### Which of the crystals of space group C2/m has the wanted band gap?

Here the question is which of 9 crystals of space group C2/m reaches a band gap of 7.320 eV, give or take 0.200 eV. The band gap is computed for one candidate at a time, with PBE0@PBE in GPAW. The atomic positions and cell shapes had already been relaxed with r2SCAN, not with the method used for these calculations.

The following table lists the candidates together with their known mean atomic mass.

| candidate | mean atomic mass (u) |
|---|---|
| CdPb3Se4 | 131.24 |
| Zr3Hf2O10 | 52.71 |
| Al2O3 | 20.39 |
| WPb2O5 | 84.78 |
| SiGe | 50.36 |
| NbAlO4 | 30.65 |
| Ga2O3 | 37.49 |
| Mg5Te3Se2 | 66.23 |
| Cd2GeSn2O8 | 50.99 |

We can use a trend from earlier results for crystals of space group C2/m: those with a higher mean atomic mass mostly show a smaller band gap. The first candidate is Ga2O3, and its band gap comes out as 4.724 eV. This is too low, so we move to a crystal with a lower mean atomic mass: Al2O3, with 20.39 u. It gives 7.312 eV. With this result inside the tolerance, the search stops here, after two runs.